At which thickness of a film with (11-20) faces does the electron affinity of MgCdSeS (P3m1) come to 3.846 eV? The tolerance is 0.020 eV. To answer this, I ran RPBE+D3 calculations in GPAW. A relaxation with r2SCAN was done first. The calculations here use the resulting structures. The calculations can only be done at 6.2, 8.3, 10.4 and 12.5 Å.

At 8.3 Å, the first run gives 3.725 eV. The first result is too low. It is not yet clear which way to go. To find out, a run at 12.5 Å follows. It gives 3.841 eV. This value is close enough to 3.846 eV. No further runs are needed.